Candidates for a target lattice parameter a among crystals of space group I222

Objective: identify which of 8 crystals of space group I222 has a lattice parameter a of 6.4562 Å, within 0.0200 Å. The lattice parameter a is calculated with MACE-MPA-0 in MACE, one candidate at a time. The candidates and their known mean atomic mass values are as follows.

\begin{tabular}{lr}
\hline
candidate & mean atomic mass (u) \\
\hline
Cs4VInP4 & 82.13 \\
BaAlGaTe4 & 106.35 \\
GaInS2 & 62.17 \\
GaTlS2 & 84.56 \\
GaInTe2 & 109.94 \\
GaInSe2 & 85.62 \\
BaAg2SnS4 & 75.00 \\
Cs4MnCoS4 & 77.38 \\
\hline
\end{tabular}

Guide for crystals of space group I222: a higher mean atomic mass mostly means a larger lattice parameter a, according to earlier results.

First run: GaInSe2, giving 6.6759 Å.

The last value is too high. Moving to a lower mean atomic mass, the next candidate is BaAg2SnS4, with 75.00 u. It gives 6.8921 Å.

Contrary to expectation, the result for BaAg2SnS4 moved away from the target. This shows that the mean atomic mass does not account for everything. The search continues from here. To bring the value down, a crystal with a lower mean atomic mass is taken: GaInS2, at 62.17 u. Its result is 6.4384 Å.

This crystal is the one sought. The search is complete.